To determine which of 9 films with (110) faces that contain bismuth has a surface energy of 0.443 J/m² (tolerance 0.020 J/m²), successive PET-OMAD-S calculations were performed in UPET 0.3.1, one candidate at a time.

The mean nearest-neighbour distance of each candidate, as obtained in earlier calculations, appears in the table below.

```
candidate     crystal structure    film  mean nearest-neighbour distance (Å)
Ti2TaBi(110)             P4/mmm  12.3 Å                                 2.77
Ba2InBi(110)               Amm2   3.6 Å                                 3.23
Na3Bi(110)                Fm-3m  16.1 Å                                 3.19
GaBi(110)           zinc blende  11.2 Å                                 2.73
CaBi2(110)                 Cmcm   9.1 Å                                 3.16
NaBi(110)                P4/mmm  12.0 Å                                 3.31
LiBi(110)                P4/mmm  11.8 Å                                 3.08
ScBi(110)             rock salt   8.4 Å                                 2.92
InIrBi(110)        half-Heusler   9.1 Å                                 2.72
```

Among films with (110) faces that contain bismuth, earlier results show that a larger mean nearest-neighbour distance generally goes with a lower surface energy. This trend guided the choice of candidates.

The search started with Na3Bi(110), yielding 0.334 J/m². The result lies below the target. The next candidate, LiBi(110), has a smaller mean nearest-neighbour distance (3.08 Å) and gave 0.435 J/m². This crystal thus satisfies the target of 0.443 J/m² and concludes the search.